This search finds the biaxial strain in the (0001) plane for which the band gap of Al5GaIn2N8 (P3m1) equals 2.067 eV within 0.008 eV. Calculations: HSE06@PBE, GPAW 26.7.0. Before the calculations, the structures were relaxed with PBE. We can only run the calculations at -1.6, -0.8, 0, +0.8 and +1.6 %.

First run: 0 %, giving 2.013 eV. This is too low. One run does not show which way to go, so we try +0.8 %. It gives 2.048 eV. The linear estimate is about +1.23 %. We use +1.6 %, the nearest setting, and obtain 2.069 eV. This lies within the tolerance of the target. The search took three runs.